# Which of the crystals that contain yttrium has the wanted effective electron mass?

This search looks among 11 crystals that contain yttrium for an effective electron mass of 0.88 mₑ within 0.03 mₑ. Candidates are taken one by one, and each is calculated with r2SCAN in VASP. Earlier calculations provide the band gap of all candidates, listed here.

```
candidate,structure,band gap (eV)
YAl4InN6,Cm,2.82
YScAl2O6,Imm2,4.34
Y2ScInN4,Cm,1.38
Y2ScAlO6,P-6m2,3.59
Y3AlN4,Pm,2.21
YAlO3,Cm,2.82
Y2GaInO6,P-6m2,2.84
YMgNO,P4/mmm,1.55
La3YZr4O14,R-3m,4.23
YBiO3,P-3m1,2.53
YScB2S6,R-3,2.05
```

We can use a trend from earlier results for crystals that contain yttrium: those with a larger band gap mostly show a larger effective electron mass.

1. Y3AlN4 is the first candidate. Its result is 0.36 mₑ.
2. Since the result is below the target, the next candidate should have a larger band gap. We choose Y2ScAlO6 (3.59 eV), which gives 0.88 mₑ.

The result is within the tolerance, so this is the crystal we were looking for.